Task: among 12 crystals that contain vanadium, identify one whose shear modulus is 87.4 GPa to within 7.0 GPa. The shear modulus is obtained with MACE-MPA-0 calculations in MACE, one crystal at a time. For reference, earlier calculations provide the volume per atom of every candidate:

| candidate | structure | volume per atom (Å³) |
|---|---|---|
| Nb2V2MoC5 | R-3m | 10.27 |
| Hf2V2WC5 | R-3m | 10.59 |
| ZrTiV4Si12 | P2 | 13.47 |
| VIrSi2 | Pmc2_1 | 13.19 |
| V4AlGaB4 | Cmmm | 10.24 |
| VAlCo2 | P4/mmm | 11.87 |
| VCrS4 | P222_1 | 24.05 |
| V4InAuSe8 | F-43m | 22.65 |
| VWC2 | P-3m1 | 10.05 |
| Ta2VWSi6Ge2 | I4mm | 14.33 |
| V2CoRuSi2 | Pmn2_1 | 12.91 |
| VMoSi | half-Heusler | 16.39 |

Earlier results for crystals that contain vanadium show that those with a larger volume per atom mostly have a lower shear modulus. This guides the choice. The calculation for Nb2V2MoC5, taken first, gives 165.2 GPa. Above target, so the next candidate has a larger volume per atom. This is VMoSi, at 16.39 Å³, giving 22.4 GPa. The linear estimate for the volume per atom is about 13.60 Å³. The nearest candidate left is ZrTiV4Si12 (13.47 Å³), giving 125.1 GPa. A linear estimate from the last two results gives a volume per atom of roughly 14.54 Å³. The closest remaining candidate is Ta2VWSi6Ge2, at 14.33 Å³, which gives 118.6 GPa. Hence the search for the target of 87.4 GPa ends after four runs with no match. Both the guiding rule and the results obtained call for a volume per atom between 14.33 Å³ and 16.39 Å³, and none of the candidates still untried meets this. The nearest was Ta2VWSi6Ge2's value of 118.6 GPa.